The task is to find, among 10 crystals of three elements, a crystal whose shear modulus is 67.48 GPa, allowing a deviation of 3.00 GPa. We calculate the candidates one after another with SevenNet-l3i5 in SevenNet. The table below lists the mean nearest-neighbour distance of each candidate, as known from earlier calculations.

```
candidate         structure  mean nearest-neighbour distance (Å)
ZrWO4                    Pc                               2.0871
CoRu2Sn            P4_2/mmc                               2.6350
HfTi4N5                C2/m                               2.1112
SrNbO3     cubic perovskite                               2.2148
FeCo4Ni3              P-6m2                               2.4808
ZnSiN2                 P3m1                               1.7913
Co2PtSi6               Immm                               2.3351
Ga5As4P                 R3m                               2.4508
Ti3InN4               Pm-3m                               2.1902
Al5As3P2                R3m                               2.4147
```

Among crystals of three elements, a larger mean nearest-neighbour distance has mostly gone together with a lower shear modulus in earlier results. This helps us decide which candidate to try next.

1. A first calculation is made for Ga5As4P. The result is 31.34 GPa.
2. We are below the target, so we look for a smaller mean nearest-neighbour distance. The choice falls on SrNbO3, with 2.2148 Å, which gives 69.65 GPa.

With this result we have found the crystal we were looking for, and no further candidates need to be examined.